We calculate the mean nearest-neighbour distance of SiGe9 (I-4m2) with PET-MAD-S 1.6 in UPET 0.3.1 at several values of the shear strain between [001] and [100] until it equals 2.4296 Å within 0.0008 Å. The search is restricted to the settings 0, +1.2, +2.4 and +3.6 %.

The first run, at 0 %, gives 2.4445 Å. With the extreme setting the value is too high, which leaves settings on one side only. +1.2 % comes next and gives 2.4404 Å. A linear estimate puts the target at about +4.4 %, so +3.6 % is next and gives 2.4293 Å. This lies within the tolerance. Done after three runs.

The table lists every run above in order of execution.

| strain (%) | mean nearest-neighbour distance (Å) |
|---|---|
| 0 | 2.4445 |
| 1.2 | 2.4404 |
| 3.6 | 2.4293 |